The question for this entry: at which strain along [001] under uniaxial stress does the volume per atom of MgCdW2O8 (P2) reach 11.606 Å³, within 0.007 Å³? We answer it with PET-MAD-S 1.6+D3(BJ) calculations in UPET 0.3.1. The setup allows runs at 0, +1.2, +2.4 and +3.6 % and at nothing in between.

A first calculation at +2.4 % yields 11.702 Å³.

The current result is too high. It helps to recall that stretching a crystal usually gives it more volume. Following that, we moved to +1.2 %, with a result of 11.656 Å³.

The linear estimate from the two latest results is about -0.1 %. At 0 %, the nearest available setting, the result is 11.610 Å³.

That is within the tolerance, so the search ends here.